**Which of the crystals of space group Cm that contain platinum has the net spin moment per atom we want**

Here the search runs over 10 crystals of space group Cm that contain platinum: the aim is a net spin moment per atom of 0.256 μB, within 0.060 μB, and each candidate is calculated on its own with PBEsol in VASP. The density of states near the Fermi level of every candidate is known from earlier calculations and is listed here.

| candidate | DOS within 0.2 eV of the Fermi level (states/eV per atom) |
|---|---|
| FePt3B4 | 0.318 |
| CoNiPt2 | 1.189 |
| Fe3CoPt3 | 0.973 |
| Fe2CoPtB2 | 0.868 |
| Fe2Ni2Pt | 0.904 |
| CoNi3Pt2 | 1.283 |
| MnCoPt2B2 | 0.738 |
| Fe4CoNiPt2 | 0.853 |
| CoCu5Pt | 0.717 |
| Al4Co2Pt | 0.547 |

The choice is guided by what earlier results show for crystals of space group Cm that contain platinum: those with a higher density of states near the Fermi level mostly also have a larger net spin moment per atom.

Beginning with Fe4CoNiPt2, we obtain a net spin moment per atom of 1.702 μB. Too high, so we turn to a lower density of states near the Fermi level, choosing FePt3B4 (0.318 states/eV per atom), which gives 0.034 μB. Too low, so we turn to a higher density of states near the Fermi level, choosing Al4Co2Pt (0.547 states/eV per atom), which gives 0.049 μB. The last result is too low. Going to a higher density of states near the Fermi level means CoCu5Pt, with 0.717 states/eV per atom, and its result is 0.234 μB. This crystal is the one the search set out to find.